At which pressure does the density of InSbS4 (Cmmm) reach 4.55 g/cm³, within 0.02 g/cm³? We answer this with calculations using PBEsol in the unnamed plane-wave code. Runs are available at 0, 2, 4, 6 and 8 GPa and at no other settings.

A first calculation at 0 GPa yields 4.31 g/cm³. Our current value is too low. Because pressure raises the density, the next run uses 4 GPa, and the result is 4.56 g/cm³. This lies within the tolerance, so we are done.